The question is at which strain along [0001] under uniaxial stress the density of Fe6Si3Ge2Sn (P3m1) reaches 6.888 g/cm³, within 0.007 g/cm³. Calculations with PBEsol in VASP 6.6.1 answer it. Runs can be carried out at 0, +1.2, +2.4 and +3.6 % and at no other settings.

The search starts at 0 %. The result is 6.979 g/cm³. The current value is too high. From physics, stretching a crystal usually lowers its density. The search therefore moves to +2.4 %. This run gives 6.886 g/cm³.

The result falls inside the tolerance. The search is complete. If we interpolate between the runs, exactly 6.888 g/cm³ corresponds to about +2.35 %.